Searching crystals with the cubic perovskite structure for a target maximum zone-centre phonon frequency without LO shift

Among 12 crystals with the cubic perovskite structure, one with a maximum zone-centre phonon frequency without LO shift of 156.9 cm⁻¹ is sought. The tolerance is 20.0 cm⁻¹. Candidates are calculated one after the other with PET-OMAD-S in UPET. The table below gives the known mean atomic mass of each candidate.

| candidate | mean atomic mass (u) |
|---|---|
| KHgCl3 | 69.21 |
| KNbO3 | 36.00 |
| CaTiO3 | 27.19 |
| SnPbO3 | 74.78 |
| BaPbO3 | 78.51 |
| BaZrO3 | 55.31 |
| CaZrO3 | 35.86 |
| RbPbI3 | 134.67 |
| KHgBr3 | 95.88 |
| KPbCl3 | 70.53 |
| LaGaSe3 | 89.11 |
| RbZnF3 | 41.57 |

The candidates are crystals with the cubic perovskite structure. For such crystals with the cubic perovskite structure, earlier results link a higher mean atomic mass with a lower maximum zone-centre phonon frequency without LO shift in most cases. The choice relies on this link.

The first candidate is LaGaSe3. Its maximum zone-centre phonon frequency without LO shift comes out at 230.4 cm⁻¹.

The result is above the target. So a crystal with a higher mean atomic mass comes next: KHgBr3, at 95.88 u. It yields 158.4 cm⁻¹.

It matches the target of 156.9 cm⁻¹. The search stops after two runs.